Among 9 crystals of space group P3m1 that contain sulfur, one with a band gap of 0.4 eV (tolerance 0.1 eV) is sought. Each candidate is calculated in turn with WC in SIESTA. Before these calculations, the structures were relaxed using PBE.

The mean atomic mass, already known, is listed for each candidate:

```
candidate,mean atomic mass (u)
Mg3HgSeS3,56.1
MgZn3S4,43.6
ZnCuSeS,60.0
Mg3TeSeS,51.9
CaBe2CS,20.4
Zn2PbSeS2,80.2
Zn2CdSeS2,64.4
Zn2HgSeS2,79.1
InCuSeS,72.3
```

Earlier results for crystals of space group P3m1 that contain sulfur show that those with a higher mean atomic mass mostly have a smaller band gap. This guides the choice.

MgZn3S4 comes first and yields 2.3 eV. To come down, the search turns to a higher mean atomic mass: Zn2PbSeS2 (mean atomic mass 80.2 u) yields 0.4 eV. The result meets 0.4 eV within the tolerance, and this crystal is the one looked for.